## Finding the biaxial strain in the (0001) plane that gives La2ZnP2Te (P-6m2) a chosen volume per atom

Runs with PBE in CP2K are used to find the biaxial strain in the (0001) plane that brings the volume per atom of La2ZnP2Te (P-6m2) to 33.7 Å³, within 0.1 Å³. The choice is limited to -0.75, 0, +0.75 and +1.5 %, since runs are possible only there.

A first run at +0.75 % yields 34.3 Å³.

So far the result is too high, and stretching a crystal usually gives it more volume. The search therefore continues with 0 %, giving 34.0 Å³.

A linear estimate from the last two runs puts the target near -0.75 %. The closest available setting is -0.75 %, which gives 33.7 Å³.

That lies close enough to the target of 33.7 Å³, and the search stops here.